# Finding a crystal with a chosen band gap among crystals of three elements

Which of these 13 crystals of three elements has a band gap of 1.824 eV, to within 0.200 eV? To find out, we calculate the band gap for one candidate at a time, using LDA in ABINIT. Before these calculations, the crystal structures had been relaxed with PBE. To guide the search, we can use the mean atomic mass, which is known for all candidates. Here it is:

| candidate | structure | mean atomic mass (u) |
|---|---|---|
| TaWMo2 | Heusler | 139.17 |
| HfSiO4 | I4_1/amd | 45.10 |
| NbMoN2 | P3m1 | 54.22 |
| GaAlP2 | R3m | 39.66 |
| AlBN2 | P3m1 | 16.45 |
| AgBS2 | R3m | 45.70 |
| HfNbN2 | P-6m2 | 74.85 |
| VGaC2 | R3m | 36.17 |
| IrMoSi | half-Heusler | 105.42 |
| HfSnO4 | F-43m | 60.20 |
| AlCoCu2 | P2/m | 53.25 |
| Ti2GeO6 | C222 | 29.37 |
| IrBiO3 | P4mm | 89.84 |

Earlier results for crystals of three elements show that those with a higher mean atomic mass mostly have a smaller band gap. We can use this to guide our choice among the candidates. First we take IrMoSi, for which the band gap is 0.000 eV. Since the value is too low, a crystal with a lower mean atomic mass is chosen next. This is HfNbN2, with 74.85 u, and it gives 0.000 eV. Too low, so next comes HfSiO4 with a lower mean atomic mass of 45.10 u, giving 5.203 eV. From a straight line through the two most recent results, we aim for a mean atomic mass of about 64.42 u. The nearest candidate left is HfSnO4, at 60.20 u, and the calculation gives 3.586 eV. Here the search stops without a result. If we follow the rule that guided it and look at the values gathered so far, the mean atomic mass we are after should be between 60.20 u and 74.85 u. No untried candidate sits inside those bounds. Of all the crystals we computed in four runs, HfSnO4 came closest, with a value of 3.586 eV.